Here I determine the biaxial strain in the (0001) plane at which SrHfCO (R3m) reaches a band gap of 1.016 eV, within 0.010 eV, by calculation with PBE in GPAW. For the calculations, I am limited to -2.4, -1.6, -0.8 and 0 %.

At −0.8 % I obtain 0.926 eV.
Since the result is too low and a single run shows no direction, I add a run at −2.4 %. It yields 0.750 eV.
From the last two points, a straight line gives roughly +0.02 %. The closest setting I can use is 0 %, and it gives 1.012 eV.
That is close enough to the target of 1.016 eV, and I stop.